Candidates: 10 films with (100) faces. Target ionisation energy: 5.83 eV, within 0.05 eV. Method: PBEsol in GPAW, one candidate at a time.

Each candidate has a band gap from earlier calculations. These are listed below.

| candidate | crystal structure | film | band gap (eV) |
|---|---|---|---|
| MgCu2O3(100) | Pmmn | 4.0 Å | 0.22 |
| NaInTeSe(100) | C2/m | 8.0 Å | 1.81 |
| Al4GaAs5(100) | Imm2 | 4.0 Å | 1.83 |
| Hf3SiO8(100) | Cmmm | 9.9 Å | 1.77 |
| In2CuPS2(100) | I-4m2 | 4.0 Å | 0.83 |
| Cd5SeS4(100) | Imm2 | 6.2 Å | 1.67 |
| MgCdSe2(100) | Pmn2_1 | 8.5 Å | 2.00 |
| ZnCl2(100) | Pna2_1 | 9.6 Å | 3.23 |
| SrHf2PbO6(100) | I-42m | 11.4 Å | 2.93 |
| Si2CN4(100) | Aea2 | 8.3 Å | 3.62 |

For films with (100) faces, band gap and ionisation energy tend to rise together. Earlier results show a larger band gap mostly paired with a higher ionisation energy. This steers the choice. First up: Hf3SiO8(100), with a calculated ionisation energy of 6.44 eV. The result is too high. Next is In2CuPS2(100), with a smaller band gap (0.83 eV). It gives 5.07 eV. A straight line through the last two results points to a band gap of roughly 1.35 eV. Among those left, Cd5SeS4(100) is nearest with 1.67 eV. Its result is 5.82 eV. This is the crystal sought. The search ends after three runs.